# Matching a required volume per atom within crystals of space group P3m1

Sought: one of 9 crystals of space group P3m1 with a volume per atom of 17.72 Å³, within 0.70 Å³. Candidates are calculated one at a time with PBE in VASP 6.6.1.

For all candidates the mean atomic mass is known and listed below.

\begin{tabular}{lr}
\hline
candidate & mean atomic mass (u) \\
\hline
GaB3As4 & 50.23 \\
ScAl2N3 & 23.49 \\
Cd3SO2 & 66.88 \\
Si2Ge3 & 54.81 \\
NbSe2I & 94.44 \\
Cd2HgTe3 & 134.70 \\
ZnSe7 & 77.27 \\
Ga3AsN2 & 52.02 \\
AlB2As3 & 45.56 \\
\hline
\end{tabular}

The choice is guided by earlier results for crystals of space group P3m1: a higher mean atomic mass usually comes with a larger volume per atom.

For Cd2HgTe3, the first candidate, the volume per atom is 36.44 Å³. Too high. Next is a crystal with a lower mean atomic mass: Cd3SO2, at 66.88 u. It gives 19.76 Å³. The last two results, joined by a straight line, suggest a mean atomic mass of about 58.59 u. The nearest candidate still available is Si2Ge3 at 54.81 u. It gives 17.68 Å³. This meets the target within the tolerance, so the search ends here with this crystal.